Which of 8 crystals of space group I-4 has an elastic constant C11 of 53 GPa, within 10 GPa? To answer this, I calculated the elastic constant C11 of one candidate after another with PET-OMat-S in UPET 0.3.1. Earlier calculations provide the volume per atom for each candidate, as listed in the following table.

| candidate | volume per atom (Å³) |
|---|---|
| Si4SnC5 | 11.467 |
| MgSi2GeN4 | 11.655 |
| Si4PbC5 | 11.755 |
| ZnAu2GeTe4 | 30.971 |
| ZnAg2SiSe4 | 24.905 |
| Si4GeC5 | 10.798 |
| LiCdAgSiSe4 | 25.462 |
| VGaCu2Se4 | 22.490 |

To choose among the candidates, I relied on earlier results for crystals of space group I-4: in these, the elastic constant C11 is mostly lower where the volume per atom is larger.

1. Starting with Si4PbC5, I obtain 339 GPa.
2. To bring the result down, I turned to LiCdAgSiSe4, which has a larger volume per atom of 25.462 Å³. Its result is 56 GPa.

With this result, the crystal meets the target value 53 GPa, and no further candidates were needed.